## Searching crystals that contain zirconium for a given minimum direct gap

Among 16 crystals that contain zirconium, which one has a minimum direct gap of 4.156 eV, within 0.200 eV? I find out with r2SCAN calculations in VASP 6.6.1, one crystal at a time.

Here is the formation energy of each candidate, as known from previous calculations.

| candidate | formation energy (eV/atom) |
|---|---|
| Ca2ZrSnO6 (Fm-3m) | −2.933 |
| ZrTeH2O6 (R-3) | −1.648 |
| Zr3Si5C8 (P-4) | −0.147 |
| ZrSiSn2O6 (Amm2) | −2.425 |
| ZrGeO4 (P2_1) | −2.706 |
| BaZrB2O6 (R-3) | −3.206 |
| Zr3HfO8 (C2/m) | −3.778 |
| Na2Zr3Cl8 (R3m) | −1.903 |
| Zr3HfO8 (I-42m) | −3.801 |
| ZrHfTi2O8 (Pmm2) | −3.490 |
| SrZr2PbO6 (Pmm2) | −3.181 |
| ZrHfSiO6 (P3m1) | −3.066 |
| Zr3SiGe2N8 (Pm) | −1.013 |
| Y2ZrSiO7 (Cm) | −3.635 |
| Zr3Si3N8 (C2) | −1.385 |
| ZrTi2Pb3O9 (Pm) | −2.634 |

For crystals that contain zirconium, a higher formation energy has mostly gone with a smaller minimum direct gap in earlier results, and this guides my choice.

1. The first candidate is ZrTeH2O6, and its minimum direct gap comes out as 3.894 eV.
2. I need a higher value, so I go to a crystal with a lower formation energy. For Na2Zr3Cl8, with −1.903 eV/atom, I get 0.674 eV.
3. Against the rule of thumb, Na2Zr3Cl8 takes me further from the target. The formation energy alone does not decide the result, and I go on. I need a higher value, so I go to a crystal with a lower formation energy. For Zr3HfO8 (I-42m), with −3.801 eV/atom, I get 4.755 eV.
4. I draw a straight line through the last two points and read off a formation energy of about −3.522 eV/atom. Among those left, ZrHfTi2O8 (−3.490 eV/atom) is nearest, and I get 2.692 eV.
5. A straight line through the last two results puts the target at a formation energy of about −3.711 eV/atom. Of the candidates left, Zr3HfO8 (C2/m) comes nearest (−3.778 eV/atom), and it gives 4.187 eV.

That fits 4.156 eV within the tolerance, and the search ends after five runs.